In this example we search among 9 crystals of two elements. The goal is a Debye temperature of 383.2 K, within 9.0 K. We run PBE calculations in VASP 6.6.1, one candidate after another.

The next table shows one known value per candidate. It is the volume per atom, taken from earlier calculations.

| candidate | structure | volume per atom (Å³) |
|---|---|---|
| LuAl2 | cubic Laves | 19.5 |
| NbW | CsCl type | 17.0 |
| TaIr3 | Cu3Au type | 15.1 |
| NaBr | NiAs type | 28.0 |
| WC | zinc blende | 13.0 |
| LiI | rock salt | 27.2 |
| Ge3C | P-4m2 | 17.5 |
| Te5Se | P2 | 34.0 |
| Cu5W | P6_322 | 12.8 |

Earlier results for crystals of two elements show a trend. Those with a larger volume per atom mostly have a lower Debye temperature. We use this to guide our choice.

The search starts at Ge3C. There the Debye temperature is 423.7 K. The result is above what we want. We turn to LuAl2, which has a larger volume per atom of 19.5 Å³. Its calculation gives 377.3 K. This crystal fits. The search is over.